At which strain along [0001] under uniaxial stress does the density of Cr3Mo3Si2 (R32) reach 7.97 g/cm³, within 0.01 g/cm³? Runs with PBE in Quantum ESPRESSO answer this. Runs are restricted to -3, -1.5, 0, +1.5 and +3 %, and the search is confined to these settings.

The first run, at 0 %, gives 7.87 g/cm³. It is known that stretching a crystal usually lowers its density. Because the current value is too low, the next run used -1.5 % and obtained 7.92 g/cm³. The last two runs, joined by a straight line, point to about -3.0 %. At -3 %, the nearest available setting, the result is 7.97 g/cm³. That result is within the tolerance, and the search stops after three runs.